At which strain along [11-20] under uniaxial stress does the band gap of AlBPN (P3m1) come to 1.132 eV, within 0.002 eV? We run PBEsol calculations in VASP 6.6.1 to find out. At present the workflow accepts just the settings -1, -0.5, 0, +0.5 and +1 %.

The first result is 0.993 eV, at -1 %. Because the first run starts at the end of the available range and falls short of the target, the search continues only on the remaining side. Setting -0.5 % follows and yields 1.059 eV. The last two runs define a straight line that meets the target at roughly +0.05 %. We take 0 %, the nearest available setting, and obtain 1.122 eV. The change goes the right way but does not reach the target yet. A run further on, at +0.5 %, gives 1.126 eV. By a linear estimate, the target lies at about +1.25 %. The run at +1 %, the nearest available setting, gives 1.131 eV. This is within the tolerance, so the search ends.